Calculations with PBE in VASP show at which biaxial strain in the (001) plane the volume per atom of TiVSiGe (Pmm2) comes to 15.13 Å³, within 0.02 Å³. The available settings are 0, +1.2, +2.4 and +3.6 %. No others can be used.

The search begins at 0 %, with a result of 14.79 Å³.

A value that is too low calls for a change of setting. Since stretching a crystal usually gives it more volume, the change went toward +1.2 %. This gave 14.95 Å³.

The last two runs define a straight line. It meets the target near +2.6 %. The nearest setting we can use is +2.4 %, which gives 15.14 Å³.

This matches the target within the tolerance, so the search ends after three runs.